What we set out to find was the pressure that brought the mean nearest-neighbour distance of LuTiSeO6 (P312) to 1.93 Å within 0.01 Å, using PBE calculations in VASP. Only the settings 0, 4, 8 and 12 GPa are admissible for the calculations.

To begin with we ran at 0 GPa, and the result was 1.97 Å. Since pressure usually brings the atoms closer together, and our value was too high, we went to 8 GPa next. It came out at 1.95 Å.

Since the last step had not gone far enough, we went on past it to 12 GPa. That gave 1.93 Å. That landed within the tolerance, which ended the search.